### On the biaxial strain in the (001) plane required for a prescribed volume per atom of HfTa2C3 (Immm)

The aim is to identify the biaxial strain in the (001) plane for which HfTa2C3 (Immm) exhibits a volume per atom of 11.503 Å³ within 0.010 Å³. The calculations employ r2SCAN as implemented in the unnamed plane-wave code. In the present work, only the settings -1.5, -1, -0.5 and 0 % were accessible to calculation.

An initial calculation at -1.5 % yields 11.246 Å³. The value obtained so far is too low. Since stretching a crystal usually gives it more volume, the next run used -1 %, which gave 11.329 Å³. A linear estimate based on the last two runs places the target near +0.05 %. The closest available setting is 0 %, which yields 11.497 Å³. The result agrees with the target of 11.503 Å³ within the tolerance, which concludes the search.